Screening of crystals that contain oxygen by shear modulus

A crystal with a shear modulus of 65.06 GPa (tolerance 2.00 GPa) is sought among 11 crystals that contain oxygen. Each candidate is calculated in turn, using PBEsol in the unnamed plane-wave code.

Earlier calculations give the formation energy of all candidates. They are collected in the following table.

```
candidate     structure  formation energy (eV/atom)
GaInO3              R-3                     -1.7560
Cd2H2BrClO2        P3m1                     -1.1138
Na2SnO2      P2_12_12_1                     -1.4390
YTaO4            Cmc2_1                     -3.2581
ZnCdCu2O4        P4/mmm                     -0.7216
CuScO2             R-3m                     -2.4143
Ba4PbO5            I4/m                     -2.2951
Sc2GaInO6         P-6m2                     -2.6059
Ba2NbAlO6        P4/mmm                     -3.0028
TiCrO3              R3c                     -2.4769
Na2Al3AgO6         C2/m                     -2.3267
```

Among crystals that contain oxygen, earlier results indicate that a higher formation energy mostly goes with a lower shear modulus. The choice of candidates was guided by this. Starting with Na2SnO2, a shear modulus of 23.46 GPa is obtained. Below target, hence a candidate with a lower formation energy: Sc2GaInO6 (formation energy -2.6059 eV/atom) gives 64.85 GPa. This result meets the target of 65.06 GPa, so the crystal sought has been found, after two runs.